## Finding the pressure that gives CrPI (P-6m2) a chosen volume per atom

Which pressure gives CrPI (P-6m2) a volume per atom of 20.855 Å³, within 0.300 Å³? We answer this with rev-vdW-DF2 calculations in VASP 6.6.1. The answer has to come from a fixed set of settings, because runs are possible only at 0, 2, 4 and 8 GPa.

The first run, at 2 GPa, gives 22.660 Å³.
The last value is too high, and pressure lowers the volume per atom. So we step to 8 GPa, where the calculation returns 19.972 Å³.
The runs at 2 GPa and 8 GPa lie on either side of the target. We therefore calculate at 4 GPa and find 21.656 Å³.
Settings 4 GPa and 8 GPa are neighbours, and their results bracket 20.855 Å³. Neither result is close enough. We report 4 GPa as the closest, at 21.656 Å³, and a linear interpolation puts the target near 5.9 GPa.